Calculations with AM05 in Quantum ESPRESSO 7.5 are used to determine the biaxial strain in the (001) plane at which the density of NiSi2 (fluorite) equals 4.808 g/cm³, within 0.007 g/cm³. It is assumed that runs are possible at -1.5, 0, +1.5 and +3 % and at no other settings.

A starting value of 4.901 g/cm³ is obtained at 0 %. It is known that stretching a crystal usually lowers its density. With the current value too high, the setting is therefore moved to +1.5 %, and 4.852 g/cm³ is obtained. A straight-line estimate from the last two runs gives approximately +2.8 %. The nearest possible setting, +3 %, is taken, and a value of 4.806 g/cm³ results. The result agrees with the target within the tolerance, so the search is stopped after three runs.